# Finding the biaxial strain in the (0001) plane that gives Li2TaNbO6 (R3) a wanted strain normal to the plane

The question is which biaxial strain in the (0001) plane gives Li2TaNbO6 (R3) a strain normal to the plane of -0.401 %, allowing a deviation of 0.040 %. I answer it with VASP, at the PBE level. I can only run calculations at the following settings: -1.5, -0.75, +0.75 and +1.5 %.

I start at +0.75 % and obtain -0.203 %.

Because a crystal that is stretched in a plane usually gets thinner across it, a value that is too high tells me which side to search. I choose +1.5 % and obtain -0.376 %.

This result lies close enough to -0.401 %, and the search ends after two runs.